Minimum direct gap of MgZn2CdS4 (Amm2) as a function of biaxial strain in the (010) plane

Task: find the biaxial strain in the (010) plane that brings the minimum direct gap of MgZn2CdS4 (Amm2) to 1.78 eV (tolerance 0.01 eV). Method: TPSS, program: VASP. Before these calculations, the structures were relaxed with r2SCAN. The calculations are restricted to the settings 0, +1.2, +2.4 and +3.6 %.

The search begins at +1.2 %, where the value is 2.04 eV.
Since the value exceeds the target and one run gives no direction, the next run is at +3.6 %. The result is 1.78 eV.
The deviation from the target 1.78 eV is within the tolerance. The search ends here.